A search over biaxial strain in the (11-20) plane for a target volume per atom of SiGe (R-3m)

The question here is which biaxial strain in the (11-20) plane gives SiGe (R-3m) a volume per atom of 21.32 Å³, within 0.02 Å³. We calculate the volume per atom with MACE-MPA-0, using MACE. The calculations are possible at -1.5, -1, -0.5 and 0 % and at no other setting.

We begin with a run at 0 %, which gives 21.74 Å³. So far the result is too high. We know that stretching a crystal usually gives it more volume. This points to -1 %, which yields 21.45 Å³.

From a linear estimate based on the last two runs, we expect the target near -1.45 %. We run at -1.5 %, the closest available setting, and obtain 21.31 Å³. This lies within the tolerance of the target, so the search ends after three runs.